In this exercise I search 11 films that contain manganese for a maximum atomic spin moment of 4.246 μB, within 0.040 μB, calculating one candidate at a time with PBE in VASP. The table below lists the density of states near the Fermi level of each candidate, taken from earlier calculations.

\begin{tabular}{lrrr}
\hline
candidate & crystal structure & film & DOS within 0.2 eV of the Fermi level (states/eV per atom) \\
\hline
MnNiTe2(10-10) & P-3m1 & 14.1 Å & 0.55 \\
LiMnS2(11-20) & R-3m & 5.3 Å & 0.31 \\
Mn2FeGe(100) & Ama2 & 4.2 Å & 1.03 \\
MnTe(10-10) & NiAs type & 14.6 Å & 0.62 \\
MnRuP2(010) & Pmc2\_1 & 18.3 Å & 0.60 \\
MnS(001) & rock salt & 10.2 Å & 0.41 \\
MnNiGe(11-20) & P6\_3/mmc & 6.1 Å & 0.85 \\
MnCo2Pd(110) & P4mm & 7.8 Å & 0.91 \\
MnAlNiPd(110) & P4mm & 8.3 Å & 0.47 \\
CaMn5S6(100) & C2/m & 16.6 Å & 0.43 \\
Mn3Ga2Fe3(111) & – & 8 Å, Mn at the surface & 1.02 \\
\hline
\end{tabular}

Earlier results for films that contain manganese show that those with a higher density of states near the Fermi level mostly have a smaller maximum atomic spin moment. I use this to choose the next candidate.

I start with MnTe(10-10). The calculation gives 3.881 μB. The result is below the target. I therefore choose MnNiTe2(10-10), with a lower density of states near the Fermi level of 0.55 states/eV per atom, and get 3.816 μB. This does not follow the rule of thumb: the result for MnNiTe2(10-10) is further from the target. So density of states near the Fermi level is not everything, and the search goes on. Since the value is too low, I move to CaMn5S6(100), whose density of states near the Fermi level is lower at 0.43 states/eV per atom. The result is 4.286 μB. This is the crystal I was looking for, so the search ends after three runs.